# Tuning the mean nearest-neighbour distance of NaTi2BiO6 (R3) by biaxial strain in the (0001) plane

Calculations with PET-OMAD-S in UPET were used to determine the biaxial strain in the (0001) plane for which NaTi2BiO6 (R3) reaches a mean nearest-neighbour distance of 1.977 Å, within 0.002 Å. The available runs are restricted to -2.4, -1.2, 0, +1.2 and +2.4 %, and intermediate settings were not computed.

The first run, at 0 %, gives 1.964 Å. It is known that stretching a crystal usually moves its atoms apart. As the value so far is too low, the search turned to +1.2 %, where the result was 1.971 Å. From a straight line through the two latest points, the target should lie at about +2.2 %. The closest setting, +2.4 %, gives 1.978 Å. This lies within the tolerance around the target of 1.977 Å, so the search ends after three runs.

The table below lists all runs described above, in the order in which they were made.

| strain (%) | mean nearest-neighbour distance (Å) |
|---|---|
| 0 | 1.964 |
| 1.2 | 1.971 |
| 2.4 | 1.978 |